Screening crystals that contain magnesium by shear modulus

Among 12 crystals that contain magnesium, which has a shear modulus of 50 GPa? We accept a deviation of 3 GPa. The shear modulus comes from PBEsol calculations in the unnamed plane-wave code, one candidate at a time. From earlier calculations, the candidates have these formation energies:

```
candidate   structure  formation energy (eV/atom)
MgNbPt2        P4/mmm                       −0.76
MgVO2            C2/m                       −2.21
Mg2Pt3O8       P6_3mc                       −1.25
SrMgO4         P2_1/c                       −1.81
Mg3InC          Pm-3m                        0.13
MgBePb2As4        I-4                       −0.03
MgNi2Te3       P6_322                       −0.24
MgZnSe2        Pmc2_1                       −0.93
Mg2CdHg3S6         Cm                       −0.68
Mg2HfTiO6          R3                       −3.11
MgIn4CdO8       F-43m                       −1.71
MgBeSi2As4        I-4                       −0.20
```

Among crystals that contain magnesium, those with a higher formation energy mostly have a lower shear modulus, according to earlier results. The search follows this.

The first candidate is Mg2CdHg3S6. Its shear modulus comes out as 16 GPa. Since the value is too low, the next candidate has a lower formation energy. That is MgIn4CdO8, with −1.71 eV/atom. Its result is 51 GPa. So this crystal is the one. The search took two runs.